Here I looked for the pressure that gives AlGaCO (R3m) a lattice parameter a of 3.236 Å, allowing a deviation of 0.004 Å. All runs used PBE in CP2K. One thing to be aware of is that the setting cannot be varied freely. Runs are possible at 0, 5, 10 and 20 GPa and at no other values.

I started at 10 GPa, which gives 3.223 Å.

The current result is too low, and pressure usually shortens the lattice parameters. Putting those two together, the next setting to try was 5 GPa. It gave 3.245 Å.

Between 5 GPa and 10 GPa there is no setting left to try, and neither result is within the tolerance of the target. The target, 3.236 Å, lies between them. The nearest result is that of 5 GPa, 3.245 Å, and a linear interpolation puts the crossing at about 7.0 GPa.